Which of the crystals that contain oxygen has the wanted longitudinal speed of sound

Here are 9 crystals that contain oxygen. We want one whose longitudinal speed of sound comes to 5.0 km/s, within 0.1 km/s. Candidates are calculated one after another with MACE-MPA-0 in MACE.

Earlier calculations already give the volume per atom of each candidate. The table below lists them.

```
candidate,volume per atom (Å³)
La2ScInO6 (P2_1/c),13.96
ZrHfGe2O8 (I-4),10.71
Zn3CuO4 (Cm),12.31
Na3LiAl4O8 (C2),12.57
ScTaSi2O8 (I-4),9.74
Ba3Zn3As2TeO14 (P321),15.70
Li8SnPbO8 (Amm2),11.28
CaTaO3 (cubic perovskite),13.00
MgCuO2 (Cm),12.01
```

Among crystals that contain oxygen, a larger volume per atom usually goes with a lower longitudinal speed of sound. The search uses this as a guide.

Starting with CaTaO3, we get 6.3 km/s. This is above the target. A candidate with a larger volume per atom should help, and Ba3Zn3As2TeO14 has one, at 15.70 Å³. Its result is 4.7 km/s. That is too low, so the next candidate should have a smaller volume per atom. The choice is La2ScInO6, whose volume per atom is 13.96 Å³. It gives 6.1 km/s. The search ends here without a match. Judging by the results so far and the rule that guided the search, the wanted crystal should have a volume per atom between 13.96 Å³ and 15.70 Å³. None of the untried candidates falls in that range. The closest result came from Ba3Zn3As2TeO14, with 4.7 km/s.